Our task is to find a crystal. It should have an elastic constant C33 of 206.0 GPa, within 20.0 GPa. The candidates are 15 crystals of space group P-3m1, and we calculate them one by one with PBE in the unnamed plane-wave code.

For each candidate, the volume per atom has been calculated before. These values are collected below.

| candidate | volume per atom (Å³) |
|---|---|
| SnPb2Se3 | 29.3 |
| SnSiO4 | 22.3 |
| Ag3Br2F | 21.1 |
| BaCaSi4 | 23.4 |
| GaIn2SbAs2 | 24.0 |
| V2In4O7 | 18.4 |
| Mn2Pd | 14.8 |
| TaRuN2 | 10.4 |
| Cd2PbSe2S | 24.6 |
| HfMoCN | 11.5 |
| InAuSn2 | 27.5 |
| MgPb2Te2Se | 30.7 |
| Ba3ZrSn2O9 | 14.7 |
| SrAl2GaSi | 23.5 |
| ScGaAu2S4 | 22.0 |

For crystals of space group P-3m1, a larger volume per atom mostly goes with a lower elastic constant C33. Earlier results show this. It helps us pick the next candidate.

Our first choice is GaIn2SbAs2. For it we obtain 77.4 GPa. This result is too low. So we pick a crystal with a smaller volume per atom. We choose V2In4O7, whose volume per atom is 18.4 Å³. It gives 51.4 GPa. With V2In4O7, we got further from the target. The rule of thumb did not work here. Other things besides the volume per atom matter. The search goes on. As the value is too low, the next candidate should have a smaller volume per atom. For Ba3ZrSn2O9, with 14.7 Å³, the calculation gives 256.3 GPa. By a straight line through the last two points, the target lies near 15.6 Å³ in volume per atom. Mn2Pd (14.8 Å³) is nearest and gives 212.3 GPa. This is the crystal we were looking for. The search stops here.